**Searching crystals that contain phosphorus for a target density**

Goal of this workflow: among 12 crystals that contain phosphorus, find one whose density is within 0.100 g/cm³ of 2.934 g/cm³. The candidates are calculated one at a time in VASP 6.6.1 at the LAK level.

To guide the choice, here is the known mean atomic mass of each candidate.

```
candidate,structure,mean atomic mass (u)
Cd2SnPbP4,I-4,84.3
Ga4Sb3P,P-43m,84.4
VPO5,C2/c,23.1
CdPbP2,I-42d,95.4
ZnPbP2,P-4m2,83.6
Ga2In2SbAs2P,Pm,84.0
TaPO5,P4/nmm,41.7
Ga3As2P,I-4m2,65.0
GaB2PN2,P3m1,25.1
BP,wurtzite,20.9
Ga4As3P,Cm,66.8
MgGeP2,I-42d,39.7
```

Among crystals that contain phosphorus, a higher mean atomic mass has mostly gone with a higher density in earlier results, and the search uses this to choose candidates. We start with GaB2PN2, which gives 4.156 g/cm³. We need to come down, so we try BP, whose mean atomic mass of 20.9 u is lower. The calculation gives 2.937 g/cm³. This is the crystal we were looking for, and the search ends here.